**Finding the strain along [001] under uniaxial stress that gives WSeS (Pm) a chosen band gap**

Goal: find the strain along [001] under uniaxial stress at which the band gap of WSeS (Pm) equals 1.07 eV to within 0.01 eV. Method: r2SCAN+D3(BJ) calculations in VASP 6.6.1. Only the following settings can be used in a run: 0, +0.75, +1.5 and +2.25 %.

Starting at +1.5 %, the calculation gives 1.11 eV. The value is above the target. With only one run we cannot tell which way to move, so we try 0 %. The result is 1.03 eV.

A linear estimate from the last two runs puts the target near +0.75 %. We use the closest available setting, +0.75 %. It gives 1.08 eV. This lies within the tolerance around the target, and the search is complete after three runs.